The share of In replaced by Al at which InN (zinc blende) reaches a chosen density

For InN (zinc blende), the aim was to find the share of In replaced by Al at which the density reaches 4.43 g/cm³, to within 0.20 g/cm³. The calculations were made with SevenNet-l3i5 in SevenNet. The calculations can only be carried out at 0, 25, 50, 75 and 100 %, so the answer is limited to these settings.

The calculation at 100 %, the first of the series, gave 3.19 g/cm³. 50 % was tried next, because the first run, made at the end of the range of settings, gave a value that was too low and left candidates on one side only. It gave 5.38 g/cm³. A linear estimate from the last two runs places the target at about 72 %. I ran the nearest available setting, 75 %, and obtained 4.44 g/cm³. With this result the target is met within the tolerance, after three runs.

I have collected all of these runs in the following table, in chronological order.

| share replaced (%) | density (g/cm³) |
|---|---|
| 100 | 3.19 |
| 50 | 5.38 |
| 75 | 4.44 |